A wanted Debye temperature and where to find it among crystals of three elements

We now ask which of 15 crystals of three elements has a Debye temperature of 352.1 K, within 10.0 K, calculating the Debye temperature for one candidate at a time with PBEsol in the unnamed code.

Earlier calculations provide the mean nearest-neighbour distance for each of the candidates, and we collect these values in the table that follows.

```
candidate              mean nearest-neighbour distance (Å)
CaIn2O4 (spinel)                                    2.2022
ThMoB4 (Cmmm)                                       2.0465
Ti3SnC (Pm-3m)                                      2.2719
TaAl2Ru (I4/mmm)                                    2.7415
ScAuGe (half-Heusler)                               2.6827
Ga2CdS4 (I-4)                                       2.3194
TiTaMo2 (P2/m)                                      2.6940
HfRhP (half-Heusler)                                2.5542
GeSn2Se4 (C2/m)                                     2.7394
TaAl3Ni2 (P4/mmm)                                   2.5315
Zn8Se3S5 (P3m1)                                     2.3445
GaAlAs2 (P3m1)                                      2.4509
Y4InN5 (R-3m)                                       2.4012
Na2PdC2 (P-3m1)                                     1.9503
ZnCdO2 (R-3m)                                       2.2002
```

Among crystals of three elements, a larger mean nearest-neighbour distance has mostly gone together with a lower Debye temperature in earlier results. We use this trend to decide which candidate to try next. Our first choice is TiTaMo2, for which we obtain 318.9 K. As the last result is too low, we pick HfRhP, whose mean nearest-neighbour distance of 2.5542 Å is smaller, and find 314.9 K. The rule of thumb fails for HfRhP, whose result lies further from the target, and this reminds us that the mean nearest-neighbour distance is not the only influence. We carry on with the search. To raise the result, a candidate with a smaller mean nearest-neighbour distance is selected: GaAlAs2 (2.4509 Å), giving 348.6 K. That falls within the tolerance, so the search ends here with this crystal after three runs.